The task is to find, among 10 crystals that contain boron, one with a volume per atom of 8.1 Å³ ± 0.2 Å³. Candidates are calculated one after another with rev-vdW-DF2 in Quantum ESPRESSO 7.5. The following table lists the candidates with their mean atomic mass, which is known beforehand.

```
candidate          mean atomic mass (u)
Ga5BN6 (P-62m)                    36.96
BS (wurtzite)                     21.44
Ga3B3P2N4 (P3m1)                  29.96
AlBN2 (P3m1)                      16.45
GaBAsN (P3m1)                     42.37
B2SbN3 (R-3c)                     30.90
B6AsN5 (P-62m)                    17.48
InBN2 (P-3m1)                     38.41
InB7N8 (Amm2)                     18.91
Al2B2AsN3 (P-6m2)                 24.07
```

Earlier results for crystals that contain boron show that those with a higher mean atomic mass mostly have a larger volume per atom. This guides the choice of the next candidate. We start with GaBAsN. Its volume per atom comes out as 14.2 Å³. Since the value is too high, the next crystal should have a lower mean atomic mass. The choice is AlBN2, at 16.45 u, and it yields 8.0 Å³. This value satisfies the tolerance, and the search among the crystals stops with this one.